This search looks for the strain along [001] under uniaxial stress that gives Al2InN3 (Cmc2_1) a density of 4.737 g/cm³. The tolerance is 0.004 g/cm³. Each run uses PET-OMat-S in UPET 0.3.1. Settings are fixed in advance. They are -1.5, -0.75, 0, +0.75 and +1.5 %, and runs are possible at these only.

The opening run uses +0.75 %. It yields 4.761 g/cm³. The value so far is too high. It is known that stretching a crystal usually lowers its density. The next setting is therefore +1.5 %. It gives 4.740 g/cm³. The target is met. The search ends here, after two runs.